### Finding a crystal with a chosen substitution energy among tantalum-doped crystals that contain oxygen

This section describes a search over 14 tantalum-doped crystals that contain oxygen. The target is a substitution energy of 1.5 eV, with a tolerance of 0.3 eV, and each substitution energy is computed with r2SCAN in the unnamed plane-wave code, one candidate at a time. Earlier calculations provide the change in volume per atom of every candidate, as summarized in the following table.

| candidate | crystal structure | defect | change in volume (%) |
|---|---|---|---|
| Ge2SnO6 | C2 | Ta-doped, cell of 36 atoms | 2.5 |
| LaSbO4 | Pbcn | Ta-doped, cell of 48 atoms | -0.1 |
| SnO2 | Pa-3 | Ta-doped, cell of 24 atoms | 1.3 |
| Ba2TiRuO6 | Fm-3m | Ta-doped, cell of 40 atoms | 1.1 |
| Zr3HfO8 | I-42m | Ta-doped, cell of 48 atoms | -0.3 |
| Hf2CO | R-3m | Ta-doped, cell of 28 atoms | -0.6 |
| Ca2Sn3O8 | C2/m | Ta-doped, cell of 26 atoms | 0.8 |
| ZrHfSiGeO8 | I-4 | Ta-doped, cell of 48 atoms | -0.6 |
| ScVO4 | I4_1/amd | Ta-doped, cell of 36 atoms | 1.9 |
| SrZrO3 | Pnma | Ta-doped, cell of 40 atoms | -0.7 |
| ReO3 | P6_322 | Ta-doped, +1.5% biaxial strain in the (0001) plane, cell of 24 atoms | 1.5 |
| WO3 | Pmmn | Ta-doped, −1% biaxial strain in the (100) plane, cell of 32 atoms | 0.9 |
| ZrTi2Pb3O9 | Cmm2 | Ta-doped, cell of 30 atoms | 0.3 |
| Ba2Nb5O9 | P4/mmm | Ta-doped, cell of 32 atoms | -0.2 |

In tantalum-doped crystals that contain oxygen, as earlier results show, the substitution energy mostly decreases as the change in volume per atom becomes larger. This served as our guide in the search.

The search begins with Ta-doped SrZrO3. Its substitution energy is 2.6 eV.

Too high, so we move to a larger change in volume per atom. The candidate Ta-doped Zr3HfO8 has -0.3 % and gives 3.4 eV.

With Ta-doped Zr3HfO8 the value went the wrong way, contrary to the rule of thumb. This shows that the change in volume per atom alone does not decide the result, and the search goes on. To bring the value down, we take Ta-doped ZrTi2Pb3O9, which has a larger change in volume per atom (0.3 %). This gives 1.3 eV.

This crystal is the one the search was after. Finding it took three runs in total.